The question is at which pressure the volume per atom of Ca3Ga (Fm-3m) reaches 27.319 Å³, within 0.300 Å³. Calculations with r2SCAN+D4 in VASP 6.6.1 answer it. Runs are available only at the following settings: 0, 2, 4 and 6 GPa.

Starting at 6 GPa gives a value of 25.289 Å³.

It is known that pressure lowers the volume per atom. The value reached so far is too low. The next run therefore uses 2 GPa. Its result is 28.037 Å³.

The target falls between the runs at 2 GPa and 6 GPa. The next run is placed at 4 GPa. The result is 26.500 Å³.

Between 2 GPa and 4 GPa there is no further setting. Their results enclose the target of 27.319 Å³. Each misses the tolerance. The best available result is 28.037 Å³, from 2 GPa. Interpolating linearly gives about 2.9 GPa for the target.